**Control of the volume per atom of ZnO (wurtzite) by biaxial strain in the (10-10) plane**

At which biaxial strain in the (10-10) plane does the volume per atom of ZnO (wurtzite) reach 11.93 Å³, within 0.02 Å³? We answer this with Tersoff calculations in LAMMPS. The accessible settings are restricted to -0.8, 0, +0.8 and +1.6 %.

At 0 %, the result is 11.79 Å³. With the value too low, the next step follows from physics: stretching a crystal usually gives it more volume. Hence +1.6 %, giving 11.99 Å³. The linear estimate is about +1.12 %. Its nearest available setting, +0.8 %, returns 11.89 Å³. No available setting reaches the target of 11.93 Å³ within tolerance. The results for the neighbours +0.8 % and +1.6 % lie on either side, with +0.8 % closest at 11.89 Å³. A straight line between them meets the target at about +1.12 %.